### Choosing among iron-doped crystals to match a set change in volume per atom

The question here is which of 9 iron-doped crystals has a change in volume per atom of -0.647 %, to within 0.040 %. We calculate the change in volume per atom for one candidate at a time with PET-OMat-S in UPET 0.3.1.

Earlier calculations provide the distance to the site's neighbours for every candidate, shown here.

```
candidate   crystal structure                                                               defect  mean distance to neighbours (Å)
RuSi                    P2_13                                           Fe-doped, cell of 64 atoms                            2.666
BaTiO3               P6_3/mmc                                           Fe-doped, cell of 30 atoms                            2.053
MgZn2O3                 I-4m2  Fe-doped, −2.4% biaxial strain in the (001) plane, cell of 54 atoms                            1.965
CrRh3              Cu3Au type                                           Fe-doped, cell of 32 atoms                            2.675
CoNi2S4              I4_1/amd                                           Fe-doped, cell of 28 atoms                            2.106
Zr2AuIrSn2                R3m                                           Fe-doped, cell of 24 atoms                            2.667
HfNbAl6                  C2/m                                           Fe-doped, cell of 24 atoms                            2.811
NbCr2             cubic Laves                                           Fe-doped, cell of 24 atoms                            2.462
MnTe2                    Pa-3                                           Fe-doped, cell of 24 atoms                            2.590
```

Previous results for iron-doped crystals point to a trend: a larger distance to the site's neighbours mostly comes with a smaller change in volume per atom. The search follows this trend.

For Fe-doped BaTiO3, the first candidate, the calculated change in volume per atom is 0.609 %.

Too high, then, so we look for a larger distance to the site's neighbours and pick Fe-doped HfNbAl6 (2.811 Å). The result is -0.887 %.

From a straight line through the last two results, the distance to the site's neighbours we want is about 2.689 Å. The nearest remaining candidate is Fe-doped CrRh3 (2.675 Å), giving -0.462 %.

Outcome: no match. The distance to the site's neighbours being sought should lie between 2.675 Å and 2.811 Å, judging by the results and the rule behind the search, yet no untried candidate has a distance to the site's neighbours in that interval. The best we managed was -0.462 %, for Fe-doped CrRh3.